For MoTeSe (Cm), the biaxial strain in the (100) plane is sought at which the density comes to 7.398 g/cm³, with a tolerance of 0.008 g/cm³. Each run uses rev-vdW-DF2 as implemented in VASP. The available runs are restricted to the settings -1.5, -1, -0.5 and 0 %.

A first calculation at -1.5 % gives 7.453 g/cm³.

As the current value is too high and stretching a crystal usually lowers its density, the search moves to -0.5 %. The result there is 7.344 g/cm³.

A linear estimate from the last two runs places the target near -1.00 %. The closest setting available, -1 %, yields 7.398 g/cm³.

With this result the target of 7.398 g/cm³ is met within the tolerance, and the search ends.